Here the task is to find, among 10 crystals that contain selenium, a crystal whose band gap is 2.56 eV, with a tolerance of 0.07 eV. Each candidate is calculated separately with WC, running Quantum ESPRESSO. Before these calculations, the structures had been relaxed with another method, namely PBEsol. The following table gives the mean atomic mass of the candidates, which is known beforehand.

| candidate | structure | mean atomic mass (u) |
|---|---|---|
| MgZn3Se2S2 | Fmm2 | 55.31 |
| Na4Mg2SeS3 | Fmm2 | 31.57 |
| ZnPb2SeS2 | P-3m1 | 103.81 |
| Ge5Te2Se2S | Cm | 80.84 |
| MgCd3Se2S2 | Cm | 72.95 |
| CoPbSeO | Cmcm | 90.28 |
| Zn2SeS | F-43m | 60.45 |
| Cd2SeS | P-4m2 | 83.96 |
| CdSn2TeSe2 | Imm2 | 105.90 |
| Hg4TeSe2S | P-42m | 140.00 |

Among crystals that contain selenium, a higher mean atomic mass has mostly gone with a smaller band gap in earlier results, so I let that steer the search. The first candidate is Zn2SeS. It gives 1.41 eV. That is too low, so I turn to a crystal with a lower mean atomic mass: Na4Mg2SeS3, at 31.57 u. It gives 2.57 eV. The result lies within the tolerance of the target, which makes this the crystal I wanted.